Which of 12 crystals of three elements had a bulk modulus of 269 GPa, to within 9 GPa, was determined by calculating one candidate at a time with PET-OMAD-S in UPET 0.3.1.

Earlier calculations had already given the mean nearest-neighbour distance of every candidate. These values were as follows.

| candidate | structure | mean nearest-neighbour distance (Å) |
|---|---|---|
| HfTaC2 | Cm | 2.2358 |
| Al4Rh3Ir | Im-3m | 2.5764 |
| LuZrRu2 | Heusler | 2.8168 |
| Ca2AgPd2 | Immm | 2.7657 |
| ZrMoN2 | R-3m | 2.2001 |
| LiCuS | half-Heusler | 2.3694 |
| BaNbS3 | P6_3/mmc | 2.6579 |
| TaWN | P4/nmm | 2.1831 |
| Al3InAs4 | Pm | 2.4736 |
| ZrHfGa | Ima2 | 2.7752 |
| Al2AsP | P3m1 | 2.3953 |
| Ba3MgS4 | Pm-3m | 3.0817 |

In earlier results for crystals of three elements, those with a larger mean nearest-neighbour distance had mostly shown a lower bulk modulus. The candidates were selected on this basis.

First, TaWN was calculated, giving 321 GPa.

A result that high called for a larger mean nearest-neighbour distance. The next candidate, LiCuS, with a mean nearest-neighbour distance of 2.3694 Å, gave 76 GPa.

A linear estimate from the last two results placed the target near a mean nearest-neighbour distance of 2.2226 Å. The closest remaining candidate was HfTaC2, at 2.2358 Å, which gave 269 GPa.

The search ended with HfTaC2, whose result of 269 GPa met the target. In total, three runs were made.